**Selecting from crystals that contain lanthanum by formation energy**

We search 14 crystals that contain lanthanum for one with a formation energy of -3.02 eV/atom to within 0.10 eV/atom, running PBE calculations in VASP 6.6.1 one candidate at a time. From earlier calculations we already know the volume per atom of each candidate:

```
candidate         structure  volume per atom (Å³)
La5Si3               I4/mcm                 27.91
LaNi4B               P6/mmm                 13.08
Ca4LaCo5             P2_1/m                 22.55
LaSc2           cubic Laves                 30.58
La2LuAlO6              P3m1                 14.21
SrLaSn2O6               R32                 14.66
LaCo4Si12              Im-3                 15.67
LaYCo2Ge4              Immm                 18.45
NaLaTi2O6              Cmmm                 11.88
La3Co4Ge4              Immm                 19.13
Cs3KLi2La2Cl12        P-4m2                 31.42
LaTaO4                 C2/c                 14.07
La2Mn3Ge5              Ibam                 18.88
La2SnO4              I4/mmm                 17.25
```

Earlier results for crystals that contain lanthanum show that those with a larger volume per atom mostly have a higher formation energy. We use this to guide the choice.

The search begins with Ca4LaCo5, which gives 0.09 eV/atom.

With the result above the target, the next choice is NaLaTi2O6, which has a smaller volume per atom of 11.88 Å³. Its result is -3.05 eV/atom.

That matches the target of -3.02 eV/atom, so this is the crystal we were looking for, found after two runs.